The task: find the pressure at which Mg2ZnCdO4 (P4/mmm) has a density of 5.854 g/cm³, to within 0.020 g/cm³. Each run is a PBEsol calculation in VASP 6.6.1. Only the settings 0, 3, 6 and 12 GPa are available for runs.

The search begins at 0 GPa, which gives 5.654 g/cm³.
So far the result is too low. We know that pressure raises the density, so we move to 6 GPa and get 5.852 g/cm³.
This is within the tolerance, so the search stops here.